Sought: the biaxial strain in the (001) plane at which Fe5Co3 (C2/m) has a strain normal to the plane of -1.2 %, within 0.2 %. Calculated with MEAM in LAMMPS. Runs are possible only at the following settings: -2.4, -1.2, +1.2 and +2.4 %.

A first run at -1.2 % yields 1.1 %. The current value is too high. It is known that a crystal that is stretched in a plane usually gets thinner across it. The next setting is therefore +2.4 %, giving -2.1 %. By a straight line through the last two runs, the target lies near +1.4 %. At +1.2 %, the nearest available setting, the result is -1.1 %. This meets the target within the tolerance. The search ends after three runs.

The table below gives every run in order of execution.

| strain (%) | normal strain (%) |
|---|---|
| -1.2 | 1.1 |
| 2.4 | -2.1 |
| 1.2 | -1.1 |